Target: a lattice parameter b of 3.213 Å for ZnSnO2 (P2_1/m), within 0.010 Å, reached by adjusting the pressure. Method: r2SCAN+D3(BJ), in VASP. We can perform runs at 0, 5, 10 and 15 GPa, but at no other settings.

The first run, at 0 GPa, gives 3.401 Å. So far the result is too high. It is known that pressure usually shortens the lattice parameters. The search therefore continues with 10 GPa, and the calculation returns 3.218 Å. The result lies close enough to the target of 3.213 Å, and the search stops after two runs.